The target is a lattice parameter a of 6.294 Å for CdTe (zinc blende), within 0.030 Å, and the variable to adjust is the share of Te replaced by S. Each run was a calculation with SCAN in VASP. Because the available runs cover just 0, 25, 50, 75 and 100 %, the question can only be answered to the resolution of these settings.

The search began with a run at 0 %, giving 6.525 Å. The first run used the setting at one end of the available range, and the value it gave was too high. This meant that only the settings on one side of it were left to try, so the next run used 50 %, which gave 6.200 Å.

A straight line through the last two runs reaches the target at about 36 %. The nearest available setting is 25 %, which gives 6.368 Å. Although 6.294 Å falls between the results for the adjacent settings 25 % and 50 %, neither result is within the tolerance, so no suitable setting was found. The best available is 25 %, which gives 6.368 Å. A linear estimate between the two places the target at about 36 %.